**Finding a crystal with a wanted effective electron mass among crystals that contain gallium**

Target: an effective electron mass of 0.04 mₑ, within 0.01 mₑ, among 14 crystals that contain gallium. Candidates are computed one by one using PBE in CP2K 2026.2. These calculations use structures relaxed with PBEsol. From earlier calculations, the candidates have the following band gaps:

```
candidate,structure,band gap (eV)
Ga3InP4,R3m,1.05
ScGa5N6,Cm,2.12
Y5GaN6,P-6m2,1.03
Mg2Sc2AlGaO8,Pm,3.71
LaYGa2O6,Fm-3m,2.95
AlGa4InP6,R3,1.31
GaBPN,P3m1,0.53
Al4GaSbAs4,R3m,0.62
ScGa4In3N8,P1,1.08
Lu3GaO6,R-3,3.90
YGa2InO6,R3,2.42
Al2GaInP4,P3m1,1.19
Al2GaIn2As5,Pm,0.42
Al2Ga3InN6,P31m,2.17
```

Following earlier results for crystals that contain gallium, in which a larger band gap mostly came with a larger effective electron mass, the choice is made accordingly. For ScGa5N6, the first candidate, the result is 0.21 mₑ. Since the value is too high, we pick Al4GaSbAs4 with its smaller band gap (0.62 eV) and obtain 0.40 mₑ. The result for Al4GaSbAs4 went against the expected trend, so factors besides the band gap matter. The search goes on. Since the value is too high, we pick Al2GaIn2As5 with its smaller band gap (0.42 eV) and obtain 0.04 mₑ. This lies close enough to the target of 0.04 mₑ, which makes this crystal the answer.